Which of the crystals that contain selenium has the wanted minimum direct gap

The target is a minimum direct gap of 0.99 eV, within 0.05 eV. The candidates are 12 crystals that contain selenium. They are calculated one after the other with r2SCAN+rVV10 in VASP 6.6.1. Below are the candidates with their mean nearest-neighbour distance, taken from earlier calculations.

```
candidate     structure  mean nearest-neighbour distance (Å)
Sc2Se3             Pnma                               2.7482
B2Se3              R-3c                               1.9579
CdSe        zinc blende                               2.6477
Cd2SeS            P-4m2                               2.5728
CdSe4S           Pmn2_1                               2.3516
CdPbTeSe           P3m1                               2.7699
GeBiSb3Se7         P3m1                               2.8237
TlBiSe2            R-3m                               3.0307
W3Te5Se              Cm                               2.6430
Pb2Bi2Se5         P-3m1                               2.9631
SnSeS              P3m1                               2.6283
ZnPbSe2              Cm                               2.5062
```

Earlier results for crystals that contain selenium show that a larger mean nearest-neighbour distance mostly goes with a smaller minimum direct gap. This guides the choice among these candidates.

For the first candidate, ZnPbSe2, the minimum direct gap is 1.37 eV. The result is above the target, so we pick a crystal with a larger mean nearest-neighbour distance. This is Sc2Se3, with 2.7482 Å. It yields 0.45 eV. A linear estimate from the last two results points to a mean nearest-neighbour distance of about 2.6062 Å. The closest candidate left is SnSeS, with 2.6283 Å. Its result is 1.74 eV. Drawing a straight line through the last two points gives a mean nearest-neighbour distance near 2.6980 Å. CdSe, at 2.6477 Å, is the nearest remaining choice. It yields 1.00 eV. This crystal meets the target. No further candidates are needed.